### Searching crystals of space group Cm for a target minimum direct gap

This search targets a minimum direct gap of 0.668 eV (within 0.080 eV) among 12 crystals of space group Cm. I calculate candidates one by one with HSE06 in VASP 6.6.1. For the crystal structures, I relied on a prior relaxation performed with r2SCAN.

The mean atomic mass is already known for every candidate and is listed below.

| candidate | mean atomic mass (u) |
|---|---|
| In5SbAs3P | 95.16 |
| AlGaIn2Sb2As2 | 89.96 |
| AlB3PN3 | 16.55 |
| ZrTiSnPb3O9 | 68.23 |
| ZnCu2SiSeS3 | 49.46 |
| TiSn3Se4S4 | 70.68 |
| BaSrP2O6 | 38.29 |
| GaIn4Sb3As2 | 104.41 |
| Ga4As3P | 66.83 |
| In2Se2S | 83.93 |
| YSc4AlN6 | 31.65 |
| ZrSi5Ge6 | 55.62 |

In earlier results for crystals of space group Cm, candidates with a higher mean atomic mass mostly showed a smaller minimum direct gap. I choose the next candidate accordingly.

1. For the first candidate, In5SbAs3P, the calculation gives 0.378 eV.
2. Since the value is too low, the next candidate should have a lower mean atomic mass. I take AlGaIn2Sb2As2 (89.96 u), which yields 0.676 eV.

The value agrees with 0.668 eV within the tolerance, so this crystal is the answer to the search.